For Na4MnSN2 (P4/mmm), the question is which pressure brings the lattice parameter a to 3.73 Å, within 0.01 Å. This is answered by calculations with SevenNet-l3i5 in SevenNet. Runs are limited to 0, 1.5, 3, 4.5 and 6 GPa, and no intermediate settings are available.

The initial calculation at 0 GPa yields 3.76 Å. So far the value is too high. It is known that pressure usually shortens the lattice parameters. The search therefore moves to 1.5 GPa, which gives 3.73 Å. The result is within the tolerance of the target value, so no further runs are needed.